This search covers 10 crystals that contain arsenic. The target is a band gap of 0.99 eV, with a tolerance of 0.06 eV, and I calculate the candidates singly with RPBE+D3 in GPAW. The starting point was a set of structures relaxed earlier with PBE.

The candidates are listed below with their known values of mean atomic mass.

```
candidate       structure  mean atomic mass (u)
Al2InAs3             Imm2                  65.6
Al2GaAs2P            Imm2                  50.8
CsBa2AsBr2          P-6m2                 107.0
AlGa2In2Sb3As2         Cm                  91.1
In4SbAs3            I-42m                 100.7
Al3GaAs2P2           Pmm2                  45.3
Al3Ga3Sb2As4           Cm                  69.4
Al3Ga2As3P2            Cm                  50.7
Al3Ga3Bi2As4           Cm                  84.0
KBa2AsBr2           P-6m2                  91.4
```

Earlier results for crystals that contain arsenic indicate that the band gap tends to be smaller when the mean atomic mass is higher, so I chose candidates with this in mind. The first calculation, for Al3GaAs2P2, gives 1.36 eV. Since the result is too high, I moved to Al2GaAs2P, whose mean atomic mass is higher at 50.8 u. The result is 1.58 eV. The result for Al2GaAs2P moved away from the target, against the rule of thumb, so the mean atomic mass is not all that counts. I continue the search. Since the result is too high, I moved to Al3Ga3Sb2As4, whose mean atomic mass is higher at 69.4 u. The result is 0.58 eV. A straight line through the last two results puts the target at a mean atomic mass of about 61.8 u. Of the remaining candidates, Al2InAs3 comes nearest (65.6 u), and it gives 1.02 eV. I therefore ended the search here, since this is the crystal I set out to find.